### Biaxial strain in the (0001) plane as a control parameter for the volume per atom of GaGeBiTe4 (R3m)

The aim was to identify the biaxial strain in the (0001) plane at which GaGeBiTe4 (R3m) has a volume per atom of 29.867 Å³, within 0.050 Å³. To this end, rev-vdW-DF2 calculations were carried out with VASP. The search is limited to the values -2, -1, 0, +1 and +2 %, at which calculations can be performed.

At 0 %, a value of 29.630 Å³ was obtained.

The value obtained so far was too low. Since stretching a crystal usually gives it more volume, the search moved to +1 %, which gave 29.843 Å³.

This result agrees with the target within the tolerance, so that no further runs were required.